**Crystals that contain thallium: a search by density**

In this exercise I search 15 crystals that contain thallium for a density of 2.853 g/cm³, within 0.200 g/cm³, calculating one candidate at a time with PET-MAD-S 1.6 in UPET. For each candidate I already have the mean atomic mass, shown in the table below.

```
candidate,mean atomic mass (u)
TlI (rock salt),165.6
AlTl4AgH8 (Cmmm),68.6
Mg10Al3Tl (Cm),37.7
Tl2IBr (P4/mmm),153.9
Tl2BrCl (R-3m),131.0
TlAuPd2 (P4/mmm),153.5
Tl8Te2SeC4S (R3m),128.1
In3TlAs3P (Amm2),100.6
CsTlBrF2 (Imm2),91.0
InTl2Cl3 (Cmmm),105.0
KTiTlF6 (P3m1),45.0
Rb2TlWF6 (Fm-3m),67.3
NbTlSn2 (P6_3mc),133.7
AlGaTlSb3 (P3m1),111.1
Tl2CdSnTe4 (I-42m),143.8
```

Earlier results for crystals that contain thallium show that those with a higher mean atomic mass mostly have a higher density. I use this to choose the next candidate. I start with NbTlSn2. The calculation gives 9.366 g/cm³. Too high. The next candidate should have a lower mean atomic mass, so I pick Mg10Al3Tl (37.7 u), which gives 2.907 g/cm³. This is the crystal I was looking for, so the search ends after two runs.